Task: among 10 antimony-doped crystals, find one with a change in volume per atom of 2.546 %, within 0.200 %. Each candidate is calculated in turn with LDA in VASP.

Earlier calculations provide the distance to the site's neighbours. The table shows it for each candidate.

\begin{tabular}{lrrr}
\hline
candidate & crystal structure & defect & mean distance to neighbours (Å) \\
\hline
SiGe2Sn & P3m1 & Sb-doped, cell of 36 atoms & 2.60 \\
SiGe4Sn3 & P-43m & Sb-doped, cell of 32 atoms & 2.66 \\
SiGeSn2O8 & C2/m & Sb-doped, cell of 36 atoms & 2.02 \\
Li3Bi & P6\_3/mmc & Sb-doped, cell of 24 atoms & 2.87 \\
SnSiO4 & Pc & Sb-doped, cell of 24 atoms & 1.92 \\
SiGe3Sn2 & P3m1 & Sb-doped, cell of 24 atoms & 2.65 \\
Mg2ZnO3 & P-3m1 & Sb-doped, +1.2\% biaxial strain in the (0001) plane, cell of 24 atoms & 2.26 \\
Sn2SeS3 & P3m1 & Sb-doped, cell of 24 atoms & 2.92 \\
MoN & P6\_3/mmc & Sb-doped, cell of 32 atoms & 2.36 \\
InIrBi & half-Heusler & Sb-doped, cell of 24 atoms & 2.70 \\
\hline
\end{tabular}

Earlier results for antimony-doped crystals show that a larger distance to the site's neighbours mostly goes with a smaller change in volume per atom. We use this to choose. The first candidate is Sb-doped SiGe2Sn. Its change in volume per atom comes out as 0.271 %. That is too low. So a crystal with a smaller distance to the site's neighbours is next: Sb-doped Mg2ZnO3, with 2.26 Å. It gives 4.315 %. A straight line through the last two results puts the target at a distance to the site's neighbours of about 2.41 Å. Of those left, Sb-doped MoN comes nearest, with 2.36 Å. It gives 2.650 %. The result meets 2.546 %. This is the crystal we sought, found after three runs.